Among 8 crystals of four elements, a crystal with a volume per atom within 0.2 Å³ of 11.2 Å³ is sought. Each candidate is calculated in turn with PBE, using SIESTA 5.4.2.

The table below gives the known mean atomic mass of every candidate.

| candidate | mean atomic mass (u) |
|---|---|
| HfTiRu2O8 (P2/m) | 46 |
| ZnBe3SeO3 (Pm) | 27 |
| Zr2Cr2ReW (C2/m) | 109 |
| TiCr3Al2C2 (P3m1) | 35 |
| TiPtRuSi2 (I-4m2) | 80 |
| TaMoSi2Ge2 (Cm) | 80 |
| ScTiSb2O6 (Pmm2) | 43 |
| TaAlCoRu (P4mm) | 92 |

The choice is guided by earlier results for crystals of four elements, in which a higher mean atomic mass mostly coincides with a larger volume per atom.

1. The first candidate is TiPtRuSi2, with a volume per atom of 15.4 Å³.
2. Above the target, the search moves to a lower mean atomic mass and takes TiCr3Al2C2 (35 u). This gives 11.8 Å³.
3. A straight line through the last two results puts the target at a mean atomic mass of about 27 u. Of the remaining candidates, ZnBe3SeO3 comes nearest (27 u) and gives 11.2 Å³.

This crystal satisfies the tolerance and is the one looked for, and the search concludes after three runs.